Using SevenNet-0 in SevenNet 0.13.0, we go through 10 crystals with the spinel structure that contain oxygen one by one, looking for a lattice parameter a of 9.075 Å within 0.040 Å.

We already have the mean atomic mass for all candidates, as listed below.

```
candidate	mean atomic mass (u)
Sc2CdO4	38
Cr2CuO4	33
Al2CuO4	26
Fe2CoO4	34
Ga2CuO4	38
MgIn2O4	45
V2CoO4	32
CoNi2O4	34
MgGa2O4	33
MgAl2O4	20
```

In earlier results for crystals with the spinel structure that contain oxygen, the ones whose mean atomic mass is higher mostly have a lattice parameter a that is larger, so the mean atomic mass is a useful guide here. First up is Fe2CoO4, with a lattice parameter a of 8.555 Å. Below the target. MgIn2O4 has a higher mean atomic mass, 45 u, and gives 9.065 Å. This crystal meets the requirement, which finishes the search after two runs.